Screen of sheets that contain oxygen by electron affinity

For 9 sheets that contain oxygen, the question is which one has an electron affinity of 6.581 eV, give or take 0.100 eV. The electron affinity of each candidate is calculated in turn with r2SCAN+rVV10 in VASP. Listed below is the mean nearest-neighbour distance of the candidates, as found in earlier calculations.

```
candidate          form  mean nearest-neighbour distance (Å)
PdN2O6         2 layers                               1.3355
MoO3           2 layers                               1.7588
Hg2MoO4    single layer                               1.9044
Bi2BrClO2  single layer                               2.5842
K2O        single layer                               2.6208
GeO            2 layers                               2.0561
SnPbO2         2 layers                               2.2309
SnO2       single layer                               2.0897
CdMoTeO6   single layer                               1.8605
```

For sheets that contain oxygen, earlier results suggest that the electron affinity is mostly smaller where the mean nearest-neighbour distance is larger. Candidates are chosen with this in mind. A first calculation for Hg2MoO4 yields an electron affinity of 4.616 eV. Since the value is below the target, a candidate with a smaller mean nearest-neighbour distance is chosen: MoO3, at 1.7588 Å. Its result is 6.628 eV. This is the crystal that was looked for, so the search ends here.